Finding the pressure at which HfTiPb2O6 (Amm2) reaches a target lattice parameter c

Our aim is to find the pressure at which HfTiPb2O6 (Amm2) has a lattice parameter c of 8.376 Å, within 0.020 Å. To this end we carry out a series of PBE calculations in CP2K. In answering this, we are restricted to the settings at which a run can be made, namely 0, 1.5, 3 and 6 GPa.

The first run, at 0 GPa, gives 8.532 Å.

So far the result is too high. Physics tells us that pressure usually shortens the lattice parameters, and following that hint we move to 1.5 GPa, where the value comes out at 8.364 Å. The result therefore lies close enough to the target of 8.376 Å, and we stop after two runs.